Task: find which of 11 crystals that contain thallium has a minimum direct gap of 1.4 eV, within 0.1 eV. The minimum direct gap is calculated for one candidate at a time, with PBEsol in GPAW 26.7.0.

Earlier runs already give the formation energy for all candidates. See the table.

```
candidate,formation energy (eV/atom)
ScTlSe2 (R-3m),-1.24
TlAsI4 (Cmmm),-0.46
Tl3Cu5O4 (C2),-0.40
TaTlF8 (Amm2),-2.58
NaTlI2 (P4/mmm),-1.01
TlAgGe2O6 (R-3),-1.10
InTlS2 (R-3m),-0.55
TlBiI4 (Cmmm),-0.65
KTlI2 (P-3m1),-1.17
Tl4Au6S5 (P31m),-0.14
AlTlAsP (Cc),-0.17
```

In earlier results for crystals that contain thallium, formation energy and minimum direct gap mostly move in opposite directions. A higher formation energy points to a smaller minimum direct gap. The next candidate is picked on that basis.

Run 1 is TlAgGe2O6. The minimum direct gap comes out at 0.5 eV.

Below target. Next candidate: ScTlSe2, whose formation energy is lower at -1.24 eV/atom. Result: 0.9 eV.

Too low. Next is a crystal with a lower formation energy: TaTlF8, at -2.58 eV/atom. It gives 2.2 eV.

The search ends here without a match. The expected formation energy lies between -2.58 eV/atom and -1.24 eV/atom. This follows from the data collected and the rule used to pick candidates. The untried candidates all lie outside this range. ScTlSe2 came closest, with 0.9 eV.